## Finding a given band gap among crystals of space group R3m that contain chlorine

Which of 12 crystals of space group R3m that contain chlorine has a band gap of 0.9 eV within 0.1 eV? Candidates calculated in turn with PBE using VASP 6.6.1.

Known values of formation energy from previous calculations, per candidate:

| candidate | formation energy (eV/atom) |
|---|---|
| LaCuSbCl | -0.685 |
| LaCuAsCl | -0.888 |
| Cu3TeS3Cl | -0.226 |
| AlAuAsCl | -0.410 |
| Cs2MoBr3Cl3 | -1.379 |
| Mg2AsCl | -0.824 |
| LaCuPCl | -0.960 |
| CrCuAsCl | -0.069 |
| CdHgAsCl | -0.276 |
| LiCuBrCl | -1.077 |
| LaCuNCl | -1.124 |
| NaLiBrCl | -1.714 |

The choice of candidates relies on earlier results for crystals of space group R3m that contain chlorine, in which a higher formation energy has mostly come with a smaller band gap. First candidate: CrCuAsCl. Band gap: 0.6 eV. This is too low, so the next candidate has a lower formation energy: Cu3TeS3Cl, with -0.226 eV/atom. It gives 0.7 eV. Estimate by straight line: formation energy ≈ -0.540 eV/atom. Next AlAuAsCl (-0.410 eV/atom): 0.9 eV. AlAuAsCl: 0.9 eV. Meets 0.9 eV. Done after three runs.